**The pressure that gives Li4Cd2GeSnS8 (Pm) a chosen minimum direct gap**

We seek the pressure for which the minimum direct gap of Li4Cd2GeSnS8 (Pm) equals 2.208 eV within 0.005 eV. The calculations are done with PBE+D3(BJ) using CP2K 2026.2. The crystal structures were relaxed beforehand with r2SCAN. Calculations could be carried out at 0, 0.5, 1 and 2 GPa and at no other settings.

Run one is at 0 GPa, with a result of 2.176 eV. Since the first setting lies at one end of the range, a result that is too low leaves only one side open. The search moves to 1 GPa. This run gives 2.233 eV. By a linear estimate, the target lies at roughly 0.56 GPa. The run is made at 0.5 GPa, the nearest available setting. It returns 2.205 eV. This is close enough to the target value of 2.208 eV. The search therefore ends.